Calculations with HSE06 in the unnamed code determine the Debye temperature of 14 crystals that contain aluminium, one at a time, until one comes to 383.96 K, within 10.00 K. The candidates and their known mean atomic masses are:

\begin{tabular}{lr}
\hline
candidate & mean atomic mass (u) \\
\hline
NbAl5Ni4 (P4/mmm) & 46.3 \\
AlAgS2 (P3m1) & 49.7 \\
AlRu3W2 (P4/mmm) & 116.3 \\
Al5InP6 (C222) & 36.3 \\
Al5Mo (R32) & 38.5 \\
TiAlPt2 (P4/mmm) & 116.3 \\
Al4Ni3Pt (Cmmm) & 59.9 \\
Al3Rh (P6\_3/mmc) & 46.0 \\
Nb2Al3Ni (P6\_3/mmc) & 54.2 \\
AlPd (CsCl type) & 66.7 \\
Al2Co (antifluorite) & 37.6 \\
AlCu2Mo (P4/mmm) & 62.5 \\
Sc3AlN4 (P-43m) & 27.2 \\
ZnAlGaSiAs4 (I-4) & 61.2 \\
\hline
\end{tabular}

Earlier results for crystals that contain aluminium show that those with a higher mean atomic mass mostly have a lower Debye temperature. This trend guided the choice of candidates. The first candidate is NbAl5Ni4, with a Debye temperature of 519.77 K. Since the value is above the target, AlPd is chosen for its higher mean atomic mass of 66.7 u. Its result is 379.50 K. This crystal meets the target of 383.96 K, so the search stops here.